**Pressure and the density of states near the Fermi level of TaVS5 (I4mm)**

This search looked for the pressure that brought the density of states near the Fermi level of TaVS5 (I4mm) to 0.451 states/eV per atom, within 0.006 states/eV per atom, using PBEsol calculations in GPAW. Runs were possible only at 0, 2, 4 and 8 GPa.

The search began at 0 GPa, which gave 0.574 states/eV per atom. Starting from an extreme setting gave a value that was too high. With every remaining setting on one side, 4 GPa was tried next, and the result was 0.522 states/eV per atom.

The straight line through the two latest points met the target at about 9.5 GPa. At 8 GPa, the nearest available setting, the result was 0.450 states/eV per atom. That value was close enough to 0.451 states/eV per atom, and the search stopped there, having taken three runs.